The question addressed was which of 12 crystals of three elements would have an effective electron mass of 1.20 mₑ with a tolerance of 0.04 mₑ. Calculations with mBJ in VASP were performed on one candidate at a time. The atomic positions and cell shapes were taken from an earlier relaxation with r2SCAN+rVV10.

Values of the band gap for each candidate were available from earlier calculations and are listed in the following table.

```
candidate,structure,band gap (eV)
B2AsN,P-6m2,0.69
SnPb5O8,P-1,3.01
B2PN,P-6m2,0.75
SnPb2O4,P1,2.43
CdSnO2,P4mm,1.27
Sn5PbO8,P-1,1.46
HgPbSe2,Cm,1.12
Ge4Se3S,Pm,1.29
MgPbSe2,Cm,1.18
MgSnO2,P4mm,2.58
ZnSnO2,P4mm,2.48
NiSb2F12,P-1,5.25
```

The choice of candidates was guided by earlier results for crystals of three elements, in which the effective electron mass was mostly larger where the band gap was larger.

1. The first candidate was SnPb5O8, whose effective electron mass came out as 1.04 mₑ.
2. To raise the result, a candidate with a larger band gap was selected, namely NiSb2F12 (5.25 eV). It gave 1.18 mₑ.

With this result the search was complete, as the crystal met the target.